Finding the strain along [001] under uniaxial stress that gives Si3Ge3Sn4 (Imm2) a target volume per atom

This search asks at which strain along [001] under uniaxial stress the volume per atom of Si3Ge3Sn4 (Imm2) reaches 26.42 Å³, within 0.01 Å³. PET-OMAD-S calculations in UPET 0.3.1 answer it. The data set contains runs at -1.5, -0.75, 0, +0.75 and +1.5 % only.

Starting at 0 %, the calculation gives 26.30 Å³. The current value is too low, and stretching a crystal usually gives it more volume. The search therefore continues with +1.5 %, where it finds 26.41 Å³. The target, 26.42 Å³, is reached within the tolerance, and the search stops.